Of 12 crystals of space group Cccm, one is sought whose volume per atom comes to 17.8 Å³, within 0.2 Å³. Each candidate is calculated in turn with PBE+U in VASP. For each candidate, the mean atomic mass is already available:

```
candidate  mean atomic mass (u)
CsNiAgO2                   66.3
RbLiCoO2                   36.7
KLiFeO2                    26.8
KNaMnO2                    29.8
BaFeBO4                    38.3
RbFeAgO2                   56.2
CaFeCO4                    24.6
LiNi2SnF9                  31.8
KFeAgO2                    47.0
KNiAgO2                    47.5
KNaCoO2                    30.6
EuAl2S4                    47.7
```

Among crystals of space group Cccm, a higher mean atomic mass has mostly gone with a larger volume per atom in earlier results, and the search uses this as a guide.

1. The first candidate is KNaCoO2, with a volume per atom of 15.4 Å³.
2. To raise the result, a crystal with a higher mean atomic mass is taken: BaFeBO4 (38.3 u). Its result is 17.1 Å³.
3. The result is too low. A crystal with a higher mean atomic mass follows, KNiAgO2 at 47.5 u, and gives 16.0 Å³.
4. Against the rule of thumb, KNiAgO2 moved the result away from the target. The mean atomic mass alone does not decide the outcome. Since the value lies below the target, RbFeAgO2 is chosen next for its higher mean atomic mass of 56.2 u. It yields 17.9 Å³.

The result lies within the tolerance, so this crystal is the one sought. The search took four runs.